A search was made among 11 crystals that contain indium for a volume per atom of 15.59 Å³, within 0.70 Å³, with each candidate calculated in turn using MACE-MPA-0 in MACE.

The following table gives the mean atomic mass of each candidate, which was known before the search began.

```
candidate   structure  mean atomic mass (u)
AlIn3N4          Pmmm                 53.43
AlInCu2O4       P-6m2                 41.61
ScInC3N6          R3c                 25.44
Al2In2As3P         Pm                 67.42
In2Cd3SiO8         Cm                 51.64
GaIn6As7           R3                 91.65
In3Sb2As         Imm2                110.48
In2Fe4Co         R-3m                 73.14
InAgW2O8          I-4                 59.86
LiIn        CsCl type                 60.88
GaIn3N4          Pmm2                 58.78
```

Earlier work on crystals that contain indium had shown a general tendency for a higher mean atomic mass to accompany a larger volume per atom, and the search followed this tendency. The search began with InAgW2O8, which gave a volume per atom of 12.91 Å³. To raise the result, a candidate with a higher mean atomic mass was selected, namely Al2In2As3P (67.42 u). It gave 25.60 Å³. A linear estimate based on the last two results gave a mean atomic mass of about 61.46 u. The candidate LiIn, with 60.88 u, was closest and resulted in 19.54 Å³. The search ended without a match. The results so far, together with the rule that guided the search, placed the mean atomic mass of the wanted crystal between 59.86 u and 60.88 u, but none of the untried candidates had a mean atomic mass in that range. The closest result was that of InAgW2O8, at 12.91 Å³.